**Tuning the density of Ba3HfTi2O9 (P4mm) by strain along [001] under uniaxial stress**

The target is a density of 6.76 g/cm³ for Ba3HfTi2O9 (P4mm), with an accepted deviation of 0.01 g/cm³. The required strain along [001] under uniaxial stress is found from a series of PBE calculations in the unnamed code. No setting other than -3, -2, -1 and 0 % can be used in a run.

Starting at 0 %, the first result is 6.69 g/cm³. So far the result is too low. It is known that stretching a crystal usually lowers its density. The search is therefore moved to -1 %, and 6.73 g/cm³ is obtained. A linear estimate places the target at about -1.7 %. Since -2 % is the nearest setting available, the next run is made there, with a result of 6.76 g/cm³. The target is thereby met within the tolerance, so no further runs are made.